Among 13 crystals of space group I-42m, the search looks for one with a heat capacity at 300 K of 24.2 J/(K·mol of atoms) (within 0.2 J/(K·mol of atoms)). Each candidate is calculated separately with PET-OMAD-S in UPET 0.3.1.

The search uses the mean atomic mass of each candidate, already known and given in this table.

```
candidate    mean atomic mass (u)
Na4Mg3ZnAs4                 44.16
AlIn3Sb4                   107.31
ZnCu2GeSe4                  72.62
In4AsP3                     78.39
ZnCu2GeTe4                  96.94
K2HgSnTe4                  113.49
ZnCu2GeS4                   49.17
ZnAg2SnS4                   66.01
Ga3InP4                     55.99
Al3InP4                     39.96
Rb2HgSnTe4                 125.08
Rb3VO8                      36.28
GaAl3As4                    56.29
```

Earlier results for crystals of space group I-42m show that those with a higher mean atomic mass mostly have a higher heat capacity at 300 K. This guides the choice of candidates.

The search begins with K2HgSnTe4, which gives 25.2 J/(K·mol of atoms). The last result is too high, so a crystal with a lower mean atomic mass is next: ZnCu2GeTe4, whose mean atomic mass is 96.94 u. It gives 24.2 J/(K·mol of atoms). This is the crystal that was looked for, found after two runs.